A target Young's modulus in crystals that contain calcium

Here's the question. We have 9 crystals that contain calcium. Which one has a Young's modulus of 63.75 GPa, within 7.00 GPa? We calculate the Young's modulus with PBE in VASP, one candidate at a time.

Here is what earlier calculations give for the formation energy of each candidate.

<table>
<tr><th>candidate</th><th>formation energy (eV/atom)</th></tr>
<tr><td>CaMgC4 (Cm)</td><td>0.17</td></tr>
<tr><td>CaLiInF6 (P-31c)</td><td>-3.09</td></tr>
<tr><td>CaSiO3 (cubic perovskite)</td><td>-2.80</td></tr>
<tr><td>Ca3SnO (Pm-3m)</td><td>-1.63</td></tr>
<tr><td>BaCaHf2O6 (P4/mmm)</td><td>-3.32</td></tr>
<tr><td>BaCaTi4Pb2O12 (Amm2)</td><td>-2.74</td></tr>
<tr><td>Ba2CaPbO (P4/mmm)</td><td>-1.36</td></tr>
<tr><td>Cs5Ca2As3 (I4/mmm)</td><td>-0.53</td></tr>
<tr><td>CaTi2PbO6 (Pmm2)</td><td>-2.74</td></tr>
</table>

Earlier results on crystals that contain calcium tell us something. Formation energies and Young's moduli mostly move in opposite directions there. A higher formation energy points to a lower Young's modulus. That guides the search.

We start with CaMgC4. Its Young's modulus comes out at 44.61 GPa.

Too low. So next we want a lower formation energy. That's Cs5Ca2As3, at -0.53 eV/atom. It gives 25.49 GPa.

With Cs5Ca2As3 we drifted away from the target. So there's more to it than the formation energy. Let's continue. Since the value is too low, we move to a crystal with a lower formation energy, namely Ba2CaPbO at -1.36 eV/atom. Its result is 61.02 GPa.

This crystal fits. The search ends here.